I want the lattice parameter b of SiGe5Sn4 (Imm2) to come to 4.251 Å, within 0.001 Å, and I search for the share of Sn replaced by Sb that achieves this with r2SCAN calculations in the unnamed plane-wave code. You can choose among 0, 5, 12.5 and 25 %, since these are the settings at which runs can be done.

At 12.5 %, the first result is 4.271 Å. I am above the target and do not yet know in which direction to go. At 0 % I get 4.251 Å. This meets the target of 4.251 Å within the tolerance, and the search stops.